The task is to find the pressure at which LaTiNO2 (Pmma) has a lattice parameter a of 5.50 Å, to within 0.01 Å. I use MACE-MPA-0 in MACE for the runs. Calculations can be run at 0, 5, 10 and 15 GPa, but not at values in between or beyond these.

I start at 0 GPa, which gives 5.63 Å. So far the result has been too high. Pressure usually shortens the lattice parameters, which is why I chose 10 GPa for the next run. The result was 5.54 Å.

The straight line through the last two results crosses the target at about 14.4 GPa. At the nearest setting, 15 GPa, I get 5.50 Å. That is within the tolerance, so the search stops here.

All runs described so far are summarized below, listed in the order they were made.

\begin{tabular}{lr}
\hline
pressure (GPa) & a (Å) \\
\hline
0 & 5.63 \\
10 & 5.54 \\
15 & 5.50 \\
\hline
\end{tabular}